We determine the biaxial strain in the (001) plane at which the minimum direct gap of HfCdAs2O8 (I-4m2) reaches 3.23 eV within 0.01 eV, using PBEsol calculations in Quantum ESPRESSO 7.5. Calculations are available only at the following settings: -2.4, -1.6, -0.8 and 0 %.

The search starts at 0 %, giving 3.17 eV.

An extreme setting was tried first. Its result was too low, which leaves only the settings on one side of it. Of these, -0.8 % is run next and gives 3.20 eV.

A straight line through the last two runs reaches the target at about -1.60 %. The nearest available setting, -1.6 %, gives 3.23 eV.

Result: -1.6 %, giving 3.23 eV (target 3.23 eV). Total: three runs.